One candidate at a time, MACE-MPA-0 calculations in MACE give the elastic constant C11 of 8 crystals that contain strontium, until one reaches 205.2 GPa within 5.0 GPa.

Earlier calculations give the volume per atom of each candidate, listed below.

```
candidate,volume per atom (Å³)
Sr3NbGaO7 (I4mm),14.274
SrHf2PbO6 (Fm-3m),14.300
Sr2LaTiO6 (Fm-3m),15.567
BaSrTaSnO6 (P4/mmm),14.546
Sr2LaRuO6 (R-3),15.121
KSrTaNbO6 (F-43m),13.368
SrMnPb2 (I4/mmm),30.677
Sr2HfSiO6 (Fm-3m),11.805
```

Earlier results for crystals that contain strontium show that those with a larger volume per atom mostly have a lower elastic constant C11, which guides the choice.

First, Sr3NbGaO7 is calculated: 232.0 GPa. To lower the result, Sr2LaTiO6 is chosen for its larger volume per atom of 15.567 Å³. It gives 202.6 GPa. This is within tolerance of the target, 205.2 GPa, so this crystal is the one sought. The search took two runs.